To locate the thickness of a film with (111) faces giving a work function of 4.475 eV (within 0.020 eV) for Al3Rh (Cu3Au type), a series of PBE calculations was run in PySCF. All crystal structures had been relaxed with PBEsol before these calculations. The grid of settings comprised 4.4, 6.7, 8.9 and 11.1 Å only.

The initial setting was 4.4 Å, giving 4.749 eV.

Since the result from the extreme setting used first was too high, all remaining candidates lay on one side of it. The run with 6.7 Å followed and yielded 4.467 eV. The result met the target of 4.475 eV within the tolerance, so no further runs were made.